At which biaxial strain in the (10-10) plane does the density of Ta2V3CN4 (P3m1) reach 9.986 g/cm³, within 0.040 g/cm³? PET-OMat-S calculations in UPET are used to find out. Runs are available only at -2.4, -1.2, 0, +1.2 and +2.4 %.

We begin at +1.2 % and obtain 9.787 g/cm³. Because stretching a crystal usually lowers its density, a value that is too low calls for a move toward 0 %. That run gives 9.965 g/cm³. The search is complete after two runs, since this value is within the tolerance.